Determination of the strain along [100] under uniaxial stress that yields a prescribed volume per atom in GeC3O8 (C2)

At which strain along [100] under uniaxial stress does the volume per atom of GeC3O8 (C2) come to 8.903 Å³, within 0.007 Å³? This is determined below with r2SCAN in VASP. The settings considered here are restricted to 0, +1, +2 and +3 %.

At +3 %, a value of 8.997 Å³ is obtained. It is known that stretching a crystal usually gives it more volume. With the current value too high, the calculation was therefore repeated at +2 %, which yielded 8.950 Å³. A straight line through the last two runs reaches the target at about +1.0 %. The nearest available setting, +1 %, gives 8.905 Å³. The result is therefore sufficiently close to the target of 8.903 Å³, and no further runs were needed.